Screening crystals of space group R-3m for a chosen maximum zone-centre phonon frequency without LO shift

Let us find, among 12 crystals of space group R-3m, one whose maximum zone-centre phonon frequency without LO shift is 214.61 cm⁻¹ within 20.00 cm⁻¹. We calculate the candidates one by one with PET-MAD-S 1.6 in UPET.

To guide the choice, we use the mean atomic mass, which is known for all candidates:

| candidate | mean atomic mass (u) |
|---|---|
| Zr2HfV2N5 | 53.3 |
| GaPd3Pb2 | 133.9 |
| BaHgTe2 | 148.3 |
| ScZrN2 | 41.0 |
| AlGa4N5 | 37.6 |
| Zn6AlBi | 78.5 |
| Y2ScInN4 | 49.2 |
| NaAgF2 | 42.2 |
| Ti4MoC5 | 34.7 |
| Ta4V3C7 | 68.6 |
| Nb3Mo2N5 | 54.1 |
| Li2HCl | 12.6 |

To choose the next candidate, we use a trend from earlier results for crystals of space group R-3m: where the mean atomic mass is higher, the maximum zone-centre phonon frequency without LO shift is mostly lower.

Our first calculation is for Zr2HfV2N5, and it gives a maximum zone-centre phonon frequency without LO shift of 614.86 cm⁻¹.

Since the result exceeds the target, the next candidate has a higher mean atomic mass. This is BaHgTe2 (148.3 u), which gives 111.05 cm⁻¹.

The last two results define a straight line that meets the target at a mean atomic mass of around 128.8 u. The nearest remaining crystal is GaPd3Pb2 (133.9 u), which gives 216.41 cm⁻¹.

This crystal fits the target, and the search is done.